For TiRuBi2O6 (R-3m), the goal is a lattice parameter a of 5.593 Å, with a tolerance of 0.004 Å. The setting to vary is the pressure, and each run is a MACE-MPA-0+D3(BJ) calculation in MACE. The available runs cover 0, 1.5, 3 and 4.5 GPa and nothing in between.

At 3 GPa, the first calculation yields 5.566 Å.
The value so far is too low. Since pressure usually shortens the lattice parameters, the next setting to try is 0 GPa, which gives 5.601 Å.
Between 0 GPa and 3 GPa the value should pass the target, so 1.5 GPa is the next choice. The result is 5.583 Å.
Between 0 GPa and 1.5 GPa, neighbours among the available settings, the results bracket the target of 5.593 Å without either landing inside the tolerance. 0 GPa comes closest, at 5.601 Å. Linear interpolation places the target at about 0.7 GPa.